Search over pressure for a chosen density in Si2GeN4 (Pm)

Runs with GFN1-xTB in tblite are used to find the pressure at which Si2GeN4 (Pm) has a density of 3.827 g/cm³, to within 0.030 g/cm³. Calculations are available only at the following settings: 0, 5, 10 and 20 GPa.

A first calculation at 20 GPa gives 4.221 g/cm³. Because pressure raises the density, a value that is too high points the search towards 10 GPa, where the result is 3.949 g/cm³. A straight line through the last two runs reaches the target at about 5.5 GPa. The nearest available setting is 5 GPa, which gives 3.828 g/cm³. This value is acceptable, being within the tolerance, and the search concludes with three runs in all.